The aim is to find the isotropic strain at which Cs2AgBiBr6 (Fm-3m) has a width of the top valence band of 1.64 eV, to within 0.02 eV. Calculations were carried out with LDA in the unnamed code. Runs can be carried out at -3, -2.25, -1.5, -0.75 and 0 % and at no other settings.

A first calculation at 0 % gives a value of 1.40 eV. The value from the first run, taken at an end of the range, was too low. Since the search cannot go further in that direction, it proceeds to -1.5 %, where the value is 1.56 eV. A straight line through the last two runs reaches the target at about -2.25 %. The nearest available setting, -2.25 %, gives 1.64 eV. The tolerance is satisfied with this run, which concludes the search after three runs.